Search among crystals of space group R3 for a crystal with a prescribed band gap

Among 13 crystals of space group R3, one with a band gap of 0.4 eV, within 0.1 eV, was sought. The band gap was calculated for one candidate at a time with Quantum ESPRESSO at the RPBE level. Structural relaxation had been performed with PBEsol before the calculations reported here.

For all candidates, the mean atomic mass was known beforehand. The values are given below.

```
candidate,mean atomic mass (u)
LiSn2BiO6,54.9
FeCoBi2O6,62.9
Li2TaNbO6,38.4
Ti3MoGe4,66.3
Co3MoGe4,70.4
Sc2GaInO6,37.0
Li2NbBiO6,41.2
Mn3TeO6,38.8
Fe3MoGe4,69.3
LiTa2AgO6,57.3
NaLiTa2O6,48.8
Si3Ge3N8,29.6
Mn3SeO6,34.0
```

For crystals of space group R3, it was found earlier that the band gap is mostly smaller where the mean atomic mass is higher. This trend is used in selecting candidates. Fe3MoGe4 was calculated first, yielding a band gap of 0.0 eV. A result below the target was obtained, so FeCoBi2O6 was selected, having a lower mean atomic mass of 62.9 u. The calculation gave 0.4 eV. The target of 0.4 eV is thus met within the tolerance, and the search is concluded after two runs.